Target: minimum optical phonon frequency of HfSeS (P3m1) equal to 130.9 cm⁻¹, tolerance 0.5 cm⁻¹. Variable: biaxial strain in the (0001) plane. Method: MACE-MPA-0+D3(BJ). Program: MACE 0.3.16. Runs are available only at the following settings: -3.6, -2.4, -1.2 and 0 %.

First run: setting 0 %, result 127.4 cm⁻¹. First run: boundary setting, value too low. Consequently only one direction is open. The next run, with -1.2 %, returns 130.8 cm⁻¹. This value lies within the tolerance around the target of 130.9 cm⁻¹, so the search stops here.